**Which of the films that contain phosphorus meets the electron affinity target**

Target: an electron affinity of 3.536 eV, within 0.050 eV, among 10 films that contain phosphorus. Calculations run one candidate at a time, with HSE06@PBE in GPAW 26.7.0. Relaxation was done separately, with PBE, ahead of these calculations.

Band gap of each candidate, from earlier calculations:

| candidate | crystal structure | film | band gap (eV) |
|---|---|---|---|
| In3AsP2(11-20) | P3m1 | 8.5 Å | 1.62 |
| Al5GaAs4P2(010) | Cm | 6.0 Å | 0.97 |
| AlBPN(11-20) | P3m1 | 11.1 Å | 2.27 |
| MgGeP2(110) | I-42d | 8.2 Å | 1.76 |
| GaBPN(11-20) | R3m | 8.0 Å | 1.70 |
| ZnSiP2(110) | I-42d | 13.4 Å | 1.57 |
| Al3As2P(010) | Imm2 | 12.0 Å | 1.75 |
| Al2AsP(11-20) | R3m | 7.9 Å | 1.96 |
| AlGaInP3(010) | Imm2 | 8.0 Å | 1.98 |
| Al3B2P5(100) | Imm2 | 5.4 Å | 0.72 |

Guide for the choice: in earlier results for films that contain phosphorus, band gap and electron affinity mostly move in opposite directions, a larger band gap with a smaller electron affinity.

1. First candidate: GaBPN(11-20), with an electron affinity of 3.991 eV.
2. The value lies above the target. A larger band gap is called for, and AlGaInP3(010), at 1.98 eV, gives 3.828 eV.
3. That is too high, so the next candidate should have a larger band gap: AlBPN(11-20), with 2.27 eV, which gives 3.147 eV.

Search closed without a match. The results so far and the search rule put the wanted band gap between 1.98 eV and 2.27 eV, but no untried candidate falls in that range. Closest: AlGaInP3(010), at 3.828 eV.